The question is at which biaxial strain in the (001) plane the density of CuAu (P4/mmm) reaches 14.497 g/cm³, within 0.006 g/cm³. Calculations with PET-OMat-S in UPET answer it. Runs are possible only at the following settings: -2, -1, 0, +1 and +2 %.

A first run at 0 % gives 14.533 g/cm³.

The last result was too high. It follows from physics that stretching a crystal usually lowers its density. The search accordingly proceeds to +2 %. The run gives 14.496 g/cm³. The tolerance is met. The search concludes with two runs in total.